Which biaxial strain in the (001) plane brings the density of FeNiB2 (Imma) to 7.00 g/cm³? We accept results within 0.02 g/cm³. Each run is done with VASP at the PBEsol level. Runs are only possible at 0, +1.5, +3 and +4.5 %.

We start at 0 %. The result is 7.29 g/cm³. The last result is too high. The relevant physics is that stretching a crystal usually lowers its density. +1.5 % lies on the side this suggests. Its result is 7.15 g/cm³.

A straight line through the last two runs reaches the target at about +3.1 %. The nearest available setting is +3 %, which gives 7.01 g/cm³. This value is close enough to the target of 7.00 g/cm³. The search took three runs.

The runs above are summed up in the next table. Rows follow the order of the runs.

| strain (%) | density (g/cm³) |
|---|---|
| 0 | 7.29 |
| 1.5 | 7.15 |
| 3 | 7.01 |